Share of Si replaced by Pb needed for the target volume per atom of SiGeSn2 (P3m1)

Goal: the share of Si replaced by Pb at which the volume per atom of SiGeSn2 (P3m1) reaches 28.8 Å³, within 0.3 Å³. Calculations with PBEsol in VASP answer this. Calculations can be run at 0, 25, 50, 75 and 100 % and at no other settings.

The first run, at 75 %, gives 31.6 Å³. The value is too high. With one run the direction is unknown, so we try 50 %, which gives 30.2 Å³. A straight line through the last two runs reaches the target at about 25 %. The nearest available setting, 25 %, gives 28.8 Å³. The target, 28.8 Å³, is met within tolerance. Search complete.